## Finding the pressure that gives VPbN2 (R-3m) a target lattice parameter a

The question addressed here is what pressure gives VPbN2 (R-3m) a lattice parameter a of 2.9491 Å, to within 0.0030 Å. Each step is a calculation with PBEsol, carried out in GPAW 26.7.0. The available settings are limited to 0, 4, 8 and 12 GPa.

At 0 GPa, the starting point, the result is 2.9911 Å. The current value is too high, and pressure usually shortens the lattice parameters. The search therefore continued with 4 GPa, which produced 2.9700 Å. The last two runs, joined by a straight line, point to about 8.0 GPa. Taking the nearest available setting, 8 GPa, gives 2.9508 Å. This is within the tolerance of the target, so the search ends here.